The pressure at which the minimum optical phonon frequency of CO2 (Cmce) equals 69.37 cm⁻¹, to within 0.90 cm⁻¹, is found by calculations in VASP 6.6.1 with optB86b-vdW. The calculations are restricted to the settings 0, 0.5, 1 and 2 GPa.

First run: 0 GPa, result 64.37 cm⁻¹. The first run used a setting at one end of the range, and its value was too low. Only settings on one side remain, so the next run uses 0.5 GPa. It gives 69.34 cm⁻¹. This meets the target 69.37 cm⁻¹ within the tolerance. The search ends, having taken two runs.